The question addressed here is what pressure gives Ba2ZrTiO6 (P4/mmm) a lattice parameter c of 7.94 Å, allowing a deviation of 0.01 Å. It is answered by calculations with rigid-ion Morse in LAMMPS 22 Jul 2025. The available settings are limited to 0, 4, 8 and 16 GPa.

The search begins at 0 GPa, where the result is 8.05 Å.

So far the value is too high. It is known that pressure usually shortens the lattice parameters. The search therefore continues with 8 GPa, and the result is 7.94 Å.

As this lies within the tolerance around the target value, 7.94 Å, the search stops here after two runs.